**Finding a crystal with a chosen shear modulus among crystals that contain copper**

Out of 10 crystals that contain copper, the goal is one with a shear modulus of 44.4 GPa, within 1.0 GPa. Candidates are calculated one after another with MACE-MPA-0+D3(BJ) in MACE 0.3.16.

Here are the mean nearest-neighbour distances of the candidates, taken from calculations done before:

```
candidate,structure,mean nearest-neighbour distance (Å)
AlGaCu2O4,C2/m,1.885
Cu2WSe2S2,Fmm2,2.300
GaIn3Cu4O8,C2/m,1.921
NbCuO3,Cc,1.963
MgCu2GeTe4,I-4,2.591
CuSiAsS,R3m,2.214
ScIn3Cu4O8,C2/m,1.927
GaInCu2O4,P2/m,1.908
InCuI2Br2,P2/m,2.621
CuAgSe,Cmcm,2.448
```

What helps in picking candidates is that, for crystals that contain copper, earlier results mostly pair a larger mean nearest-neighbour distance with a lower shear modulus. The calculation for MgCu2GeTe4, the first candidate, gives 12.7 GPa. The result is below the target, so I moved to a crystal with a smaller mean nearest-neighbour distance, namely NbCuO3 (1.963 Å). That gives 39.8 GPa. Too low. A smaller mean nearest-neighbour distance should help, so AlGaCu2O4 is next, with a mean nearest-neighbour distance of 1.885 Å, and it gives 63.3 GPa. A linear estimate from the last two results suggests a mean nearest-neighbour distance of about 1.948 Å. Among those left, ScIn3Cu4O8 is closest with 1.927 Å. Its result is 34.3 GPa. To bring the value up, the next candidate needs a smaller mean nearest-neighbour distance. That is GaInCu2O4, with 1.908 Å, which gives 45.0 GPa. So this crystal is the one, found after five runs.